We have 13 crystals that contain scandium and want one whose effective electron mass is 0.671 mₑ, plus or minus 0.060 mₑ. One candidate at a time, we calculate it with r2SCAN in GPAW. The table below lists the minimum direct gap for every candidate, taken from earlier calculations.

```
candidate                  minimum direct gap (eV)
LaScTa2O8 (P2)                               4.573
YSc2InN4 (P2/m)                              1.218
YSc2InO6 (R3)                                4.358
ScAlO3 (cubic perovskite)                    2.648
Ba2ScTaO6 (Pmm2)                             1.950
Sc5InN6 (C2/m)                               0.940
ScTa2AlO8 (P2)                               4.315
Sc2H2C (I-4m2)                               1.773
Sc3AlIn3N7 (Cm)                              1.758
YScO3 (P3m1)                                 4.516
ScGaInN3 (P3m1)                              2.234
ScInO3 (P3m1)                                2.811
ScAgO2 (R-3m)                                3.220
```

So for crystals that contain scandium, the earlier results suggest a rule: when the minimum direct gap is larger, the effective electron mass is mostly larger too. We use that to pick candidates.

So we try ScTa2AlO8 first, and the effective electron mass is 1.849 mₑ. Too high. We go to a smaller minimum direct gap and take Ba2ScTaO6, whose minimum direct gap is 1.950 eV. That gives 0.626 mₑ. That is within the tolerance, so this crystal is the one we were looking for, found after two runs.